The question here is which of 14 crystals of two elements has a density of 8.84 g/cm³, within 0.40 g/cm³. I calculated the density for one candidate at a time with PET-OMat-S in UPET.

The search draws on the known mean atomic mass of each candidate, given in this table.

```json
[
  {"candidate": "FeNi5 (Pmmm)", "mean atomic mass (u)": 58.22},
  {"candidate": "BiSb3 (Fm-3m)", "mean atomic mass (u)": 143.56},
  {"candidate": "TiGe2 (Immm)", "mean atomic mass (u)": 64.38},
  {"candidate": "AlW2 (Fmmm)", "mean atomic mass (u)": 131.55},
  {"candidate": "NbMo3 (P2_1/m)", "mean atomic mass (u)": 95.19},
  {"candidate": "Co2W (cubic Laves)", "mean atomic mass (u)": 100.57},
  {"candidate": "SiGe7 (Cmm2)", "mean atomic mass (u)": 67.06},
  {"candidate": "FeMo3 (R-3m)", "mean atomic mass (u)": 85.92},
  {"candidate": "KSb2 (C2/m)", "mean atomic mass (u)": 94.21},
  {"candidate": "TiMo3 (Cmmm)", "mean atomic mass (u)": 83.93},
  {"candidate": "In2S3 (R-3c)", "mean atomic mass (u)": 65.16},
  {"candidate": "BAs (NiAs type)", "mean atomic mass (u)": 42.87},
  {"candidate": "OsSi (P2_13)", "mean atomic mass (u)": 109.16},
  {"candidate": "Zr2Cu (I4/mmm)", "mean atomic mass (u)": 82.00}
]
```

Among crystals of two elements, a higher mean atomic mass has mostly gone with a higher density in earlier results. This guided the choice of candidates.

I began with SiGe7, which gave 4.76 g/cm³. As the result was below the target, the next candidate needed a higher mean atomic mass. Co2W, with 100.57 u, gave 13.91 g/cm³. From the last two results, a linear estimate pointed to a mean atomic mass of about 82.00 u. Among the remaining candidates, Zr2Cu was closest, with 82.00 u, and its result was 7.01 g/cm³. A straight line through the last two results put the target at a mean atomic mass of about 86.93 u. Of the remaining candidates, FeMo3 came nearest (85.92 u) and gave 9.69 g/cm³. To bring the value down, I chose TiMo3, whose mean atomic mass is lower at 83.93 u. Its result was 8.78 g/cm³. This crystal is the one that was sought, and the search ended after five runs.